## Choosing among crystals of space group P4/mmm by volume per atom

Which of 9 crystals of space group P4/mmm has a volume per atom of 13.59 Å³, to within 0.50 Å³? The volume per atom is calculated for one candidate at a time, with PBE in Quantum ESPRESSO 7.5. Each candidate is listed below together with its mean atomic mass, which is known in advance.

<table>
<tr><th>candidate</th><th>mean atomic mass (u)</th></tr>
<tr><td>MnFeCoNi5</td><td>57.90</td></tr>
<tr><td>Rb5ICl4</td><td>69.60</td></tr>
<tr><td>Mg2Mn2N</td><td>34.50</td></tr>
<tr><td>ScTa</td><td>112.95</td></tr>
<tr><td>Zr2SeN</td><td>68.86</td></tr>
<tr><td>TiTaMo2</td><td>105.18</td></tr>
<tr><td>BaCa2PbO</td><td>88.14</td></tr>
<tr><td>Li2HCl</td><td>12.58</td></tr>
<tr><td>Zr2AuBiO6</td><td>68.44</td></tr>
</table>

For crystals of space group P4/mmm, previous calculations suggest that the mean atomic mass and the volume per atom tend to rise together. We choose the next candidate on that basis.

1. Our first candidate, Mg2Mn2N, gives 14.32 Å³.
2. Too high. A lower mean atomic mass should help, so Li2HCl is next, with a mean atomic mass of 12.58 u. It gives 13.85 Å³.

That matches the target of 13.59 Å³ within the tolerance, and the search is complete after two runs.